We search 15 crystals that contain tin for one with a bulk modulus of 152 GPa, give or take 5 GPa, running PBE in VASP 6.6.1 for one candidate at a time. Below, the table gives each candidate with its mean nearest-neighbour distance from earlier calculations.

| candidate | structure | mean nearest-neighbour distance (Å) |
|---|---|---|
| CuAg2Sn | Pmmn | 2.89 |
| Si9Sn | R3m | 2.38 |
| GeSnS2 | R3m | 2.68 |
| SiSn7 | P-43m | 2.75 |
| ZnAg2SnO4 | C2/m | 2.10 |
| HfSnO3 | cubic perovskite | 2.24 |
| SiSn3 | P-4m2 | 2.72 |
| RbSnBr3 | cubic perovskite | 3.18 |
| Cd2GeSnO6 | R3 | 2.01 |
| MgZnSiSnO6 | R3 | 1.89 |
| NaLaSn2O6 | P4/mmm | 2.20 |
| GeSn | P3m1 | 2.64 |
| Ge2SnTeSe2 | P3m1 | 2.80 |
| CaSnBi2O6 | R-3 | 2.18 |
| SrHf2SnO6 | P4/mmm | 2.24 |

Earlier results for crystals that contain tin show that those with a larger mean nearest-neighbour distance mostly have a lower bulk modulus. This guides the choice of candidates. GeSn goes first, with a bulk modulus of 44 GPa. Too low. We pick Cd2GeSnO6 with a smaller mean nearest-neighbour distance of 2.01 Å and obtain 149 GPa. This is the crystal we want, and the search ends.